### Tuning the mean nearest-neighbour distance of Y3Sc2In3N8 (Cm) by biaxial strain in the (010) plane

For Y3Sc2In3N8 (Cm), the biaxial strain in the (010) plane is sought at which the mean nearest-neighbour distance equals 2.3339 Å to within 0.0010 Å. The runs are done with PBEsol in VASP. The available settings are limited to 0, +1, +2 and +3 %.

The first run, at 0 %, gives 2.3060 Å. It is known that stretching a crystal usually moves its atoms apart. The value so far being too low, +2 % was chosen next and gave 2.3265 Å. A linear estimate from the last two results puts the target near +2.7 %. The closest setting is +3 %, which gives 2.3337 Å. This lies within the tolerance of the target, so the search ends.